# Screening crystals of space group R3m for a target Young's modulus

Among 10 crystals of space group R3m, we seek one with a Young's modulus of 97.3 GPa ± 10.0 GPa, computing candidates in turn with PET-OMat-S using UPET 0.3.1. From earlier calculations, the candidates have the following mean nearest-neighbour distances:

```
candidate,mean nearest-neighbour distance (Å)
Al4InSb5,2.7102
LiAuI2,2.7956
Cd6HgTe7,2.8703
AlInP2,2.4257
Al5As4P,2.4501
GaIn2BSb4,2.5966
In4CdP4Se,2.5787
ZnCdTe2,2.7275
TiNb3C2N2,2.1930
Sc4Al2InN7,2.1933
```

Guided by earlier results, in which crystals of space group R3m with a larger mean nearest-neighbour distance mostly show a lower Young's modulus, the search proceeds accordingly.

For ZnCdTe2, the first candidate, the Young's modulus is 42.5 GPa.

The result falls short of the target. Next is In4CdP4Se, with a smaller mean nearest-neighbour distance of 2.5787 Å, which yields 70.4 GPa.

The linear estimate is a mean nearest-neighbour distance of about 2.4352 Å. AlInP2, whose mean nearest-neighbour distance is 2.4257 Å, comes nearest and gives 92.7 GPa.

This crystal is the one sought, and the search ends.